The goal is a strain normal to the plane of 0.55 % for Zr2TeN (Pmm2), within 0.10 %. We vary the biaxial strain in the (100) plane and calculate with PBE in SIESTA 5.4.2. Calculations are available only at -3, -1.5, +1.5 and +3 %.

We start at +3 %. This gives -1.60 %. So far the value is too low. The next setting is +1.5 %, chosen because a crystal that is stretched in a plane usually gets thinner across it. It gives -0.48 %. The value moved the right way but not far enough. Going on to -3 % gives 1.13 %. A linear estimate from the last two runs gives about -1.4 %. We run at -1.5 %, the closest setting, and obtain 0.55 %. This is within the tolerance of the target, so the search stops.